## Screening crystals that contain oxygen by density

The task is to find, among 17 crystals that contain oxygen, one whose density is 5.73 g/cm³ within 0.10 g/cm³. The density comes from rigid-ion Morse calculations in LAMMPS 22 Jul 2025, run for one candidate at a time. Every candidate has a known mean atomic mass, shown in the following table.

```
candidate,structure,mean atomic mass (u)
Zr2SiGeO8,Pm,34.26
MgZn6O7,R3m,37.76
ZnCoO2,P-4m2,39.08
SrTiAl2O6,P4/mmm,28.54
Sr4GeSnO8,C2/m,47.84
MgCoO2,R3m,28.81
Zr2TiSiO8,Cmmm,32.20
ZnSiO3,Amm2,28.29
BaSrZrSnO6,P4mm,53.09
SnO2,P4_2/mnm,50.24
BaCaZr2O6,Pmm2,45.59
GeSnO4,I4_1/a,42.56
CaZnO2,Pmmn,34.36
MgO,zinc blende,20.15
Al4SiO8,C2/m,20.31
TiSiO4,Pmmm,23.32
ZrGeO4,P-4m2,37.98
```

For crystals that contain oxygen, earlier results link a higher mean atomic mass to a higher density in most cases. This is used to pick the next candidate.

The first candidate is GeSnO4, with a density of 6.49 g/cm³. The result is above the target, so I moved to a crystal with a lower mean atomic mass, namely CaZnO2 at 34.36 u. It gives 5.00 g/cm³. The straight line through the two most recent results crosses the target at a mean atomic mass of about 38.38 u. ZrGeO4, at 37.98 u, is the closest candidate left and gives 5.79 g/cm³. With this result inside the tolerance, the search is complete after three runs.